Which thickness of a film with (110) faces gives HfSiO4 (I4_1/amd) a band gap of 4.40 eV, to within 0.03 eV? PBE runs in the unnamed code settle this. The accessible settings are limited to 4.7, 7, 9.4 and 11.7 Å.

The first run, at 4.7 Å, gives 3.94 eV.

The value from the first run, taken at an end of the range, is too low. This leaves the settings on one side only, and 9.4 Å comes next, giving 4.40 eV.

This matches the target of 4.40 eV within the tolerance, so the search ends after two runs.